## The band gap of crystals of space group P-4m2 and the search for a target value

This section identifies which of 15 crystals of space group P-4m2 has a band gap of 1.61 eV, within 0.10 eV. We calculated candidates one by one with PW91 in GPAW 26.7.0. We took the structures from earlier relaxations with PBEsol.

The table lists the mean atomic mass of each candidate, which was already known.

```
candidate     mean atomic mass (u)
LaNbO4                          49
Ba2Mg4PbSb3                     94
ScTaO4                          48
Ti3NbCo8                        59
GaInP2                          62
ZrHfSiGeS2                      72
Tl2Ge2Br3Cl3                    90
TiNb3Co8                        67
GeSn3O8                         46
Zr3HfO8                         48
ZnCdSe2                         84
ScNbO4                          34
Hf2SiGeS2                       87
Mn2Co3Au3                      110
Al2Ni2CuIr                      71
```

Earlier results for crystals of space group P-4m2 show that those with a higher mean atomic mass mostly have a smaller band gap. We used this to guide the choice.

We began with ZrHfSiGeS2, which gives 0.00 eV. The result falls short of the target. GeSn3O8, with its lower mean atomic mass of 46 u, gives 0.79 eV. The value is too low. The next candidate, ScNbO4, has a lower mean atomic mass of 34 u and gives 1.88 eV. The search ended without a match. From the results so far and the search rule, the wanted crystal should have a mean atomic mass between 34 u and 46 u. None of the untried candidates lies in this range. The closest result was that of ScNbO4, with 1.88 eV.